At which share of Se replaced by Te does the mean nearest-neighbour distance of Pb5Se3S2 (Fmmm) reach 2.9671 Å, within 0.0020 Å? I answer this with PBEsol calculations in VASP 6.6.1. Runs were possible only at 0, 16.7, 50, 83.3 and 100 %, so the answer is limited to these settings.

I start at 50 %, which gives 2.9717 Å. The value is too high. With only one run the direction is unknown, so I try 100 % next, which gives 2.9913 Å. The last step went the wrong way, so I go to 16.7 % instead, which gives 2.9675 Å. With this, the search is done. The result is within the tolerance, and it took three runs.

I collect the runs from this section in the following table, in chronological order.

| share replaced (%) | mean nearest-neighbour distance (Å) |
|---|---|
| 50 | 2.9717 |
| 100 | 2.9913 |
| 16.7 | 2.9675 |